## Screening aluminium-doped crystals by maximum gap near the Fermi level

Among 9 aluminium-doped crystals, I looked for one with a maximum gap near the Fermi level of 0.97 eV, within 0.04 eV, calculating the maximum gap near the Fermi level with PBE+D3(BJ) in the unnamed code for one candidate at a time. The table below lists the distance to the site's neighbours of each candidate, as known from earlier calculations.

| candidate | crystal structure | defect | mean distance to neighbours (Å) |
|---|---|---|---|
| Ga8Se7S | Cm | Al-doped, cell of 32 atoms | 2.3979 |
| Ga3InTeSe3 | P3m1 | Al-doped, cell of 32 atoms | 2.4745 |
| Ga3InTe2Se2 | P3m1 | Al-doped, cell of 32 atoms | 2.4686 |
| ZnSn3O4 | I4mm | Al-doped, cell of 32 atoms | 1.8243 |
| SiS2 | Ibam | Al-doped, cell of 48 atoms | 2.2544 |
| Sb2TeSeS | P2/m | Al-doped, cell of 40 atoms | 2.7064 |
| GeSnSe2S2 | Pm | Al-doped, cell of 24 atoms | 2.5201 |
| Ga3InSe2S2 | P3m1 | Al-doped, cell of 32 atoms | 2.3517 |
| SnS2 | CdI2 type | Al-doped, −1.6% biaxial strain in the (0001) plane, cell of 54 atoms | 2.4506 |

Among aluminium-doped crystals, a larger distance to the site's neighbours has mostly gone together with a smaller maximum gap near the Fermi level in earlier results, and this guided the search.

I began with Al-doped Ga3InSe2S2, whose maximum gap near the Fermi level came out as 1.07 eV.

As the value was too high, I moved to Al-doped Ga8Se7S, whose distance to the site's neighbours of 2.3979 Å is larger. It gave 0.94 eV.

This result, 0.94 eV for Al-doped Ga8Se7S, is within the tolerance, so the search ended after two runs.